At which shear strain between [1-100] and [11-20] does the mean nearest-neighbour distance of Ti4TeS3 (P-6m2) reach 2.5086 Å, within 0.0006 Å? Calculations with r2SCAN in VASP answer this. The available settings are 0, +1.5, +3 and +4.5 %. No others can be used.

First, a run at 0 %. It gives 2.5205 Å. The search started from an extreme setting. That run gave a value that was too high. All remaining settings therefore lie on one side. The next choice was +3 %, which gave 2.5124 Å. A straight line through the last two runs reaches the target at about +4.4 %. The nearest available setting is +4.5 %. It gives 2.5087 Å. This meets the target of 2.5086 Å within the tolerance. The search ends after three runs.